Searching crystals of space group P4/nmm for a wanted maximum zone-centre phonon frequency without LO shift

Which of 11 crystals of space group P4/nmm has a maximum zone-centre phonon frequency without LO shift of 591.44 cm⁻¹, within 10.00 cm⁻¹? We calculate the maximum zone-centre phonon frequency without LO shift for one candidate at a time. Each run uses rVV10 in the unnamed code.

The mean atomic mass is already known for each candidate. The table lists it.

| candidate | mean atomic mass (u) |
|---|---|
| CuGeO2 | 42.04 |
| TiNbSe | 73.25 |
| Cd2SeS | 83.96 |
| GeSnBr4 | 85.16 |
| CdSnBr4 | 91.79 |
| PbO | 111.60 |
| AgPbSeBr | 118.49 |
| PbS | 119.63 |
| FeS | 43.95 |
| PbSe | 143.09 |
| GePbO2 | 77.96 |

Among crystals of space group P4/nmm, a higher mean atomic mass mostly goes with a lower maximum zone-centre phonon frequency without LO shift. This is known from earlier results. It guides the choice of candidates. We begin with PbO, which gives 386.43 cm⁻¹. The result is below the target. The next candidate should have a lower mean atomic mass. We take TiNbSe, whose mean atomic mass is 73.25 u. It gives 246.01 cm⁻¹. The value for TiNbSe is further from the target than before. The mean atomic mass alone does not decide the outcome. We keep searching. We are below the target. Next is CuGeO2, with a lower mean atomic mass of 42.04 u. Its result is 597.34 cm⁻¹. The value agrees with 591.44 cm⁻¹ within the tolerance. So this crystal is the one we wanted.